Defect formation energy across zinc vacancies: finding a crystal with a set value

Suppose a defect formation energy of 1.602 eV is required, within 0.200 eV. Which of 13 zinc vacancies provides it? We calculate candidates one at a time, using SevenNet with SevenNet-l3i5+D3(BJ).

For each candidate, the outward shift of the neighbours from earlier calculations is listed here.

```
candidate    crystal structure                                      defect  mean outward shift of neighbours (Å)
Mg2ZnCdO4                 Pmm2                Zn vacancy, cell of 31 atoms                                  0.15
MgZn6Te2Se5                R3m  Zn vacancy (site 2 of 6), cell of 41 atoms                                 −0.33
Zn2Al3GaO8                R-3m                Zn vacancy, cell of 27 atoms                                  0.07
MgZnO2                   P-4m2                Zn vacancy, cell of 31 atoms                                  0.19
ZnSiN2                    P3m1                Zn vacancy, cell of 35 atoms                                 −0.06
Zn2CdS3                     R3  Zn vacancy (site 2 of 2), cell of 23 atoms                                 −0.16
ZnN2O6                    Pa-3                Zn vacancy, cell of 35 atoms                                  0.13
Mg3Zn4SeS6                  Cm  Zn vacancy (site 1 of 4), cell of 27 atoms                                 −0.16
ZnIn2S4                    R3m                Zn vacancy, cell of 27 atoms                                 −0.11
ZnO                zinc blende                Zn vacancy, cell of 31 atoms                                  0.15
ScZnInO4                   R3m                Zn vacancy, cell of 27 atoms                                  0.19
Mg3ZnS3O                  Amm2                Zn vacancy, cell of 31 atoms                                 −0.02
Zn6Te3Se2S                  Pm  Zn vacancy (site 3 of 6), cell of 23 atoms                                 −0.30
```

Earlier results for zinc vacancies show that those with a larger outward shift of the neighbours mostly have a higher defect formation energy. This guides the choice of the next candidate.

1. We begin with the Zn vacancy in Mg3ZnS3O and obtain 2.886 eV.
2. Too high, then. Next is the Zn vacancy in Zn2CdS3, whose outward shift of the neighbours of −0.16 Å is smaller, and it yields 3.732 eV.
3. Contrary to expectation, the Zn vacancy in Zn2CdS3 takes us further from the target, a sign that outward shift of the neighbours is not all that counts. We continue searching. To bring the value down, the Zn vacancy in MgZn6Te2Se5 is calculated (outward shift of the neighbours −0.33 Å, smaller): 1.349 eV.
4. From a linear estimate, the target corresponds to an outward shift of the neighbours near −0.31 Å. The closest remaining crystal is the Zn vacancy in Zn6Te3Se2S, at −0.30 Å, and its result is 1.729 eV.

Here we have found the crystal in question, and no further run is needed.